Problem: find the biaxial strain in the (001) plane at which the volume per atom of CuAu2Sn3 (Cmc2_1) reaches 22.072 Å³ within 0.050 Å³. The volume per atom is calculated with PBE in VASP 6.6.1. Only the settings -1, 0, +1 and +2 % can be computed.

Run 1: at 0 %, result 22.337 Å³.

The setting -1 % is chosen next, since the value so far is too high and stretching a crystal usually gives it more volume. The calculation at -1 % gives 22.043 Å³.

With this result the target of 22.072 Å³ is reached within the tolerance, and the search stops.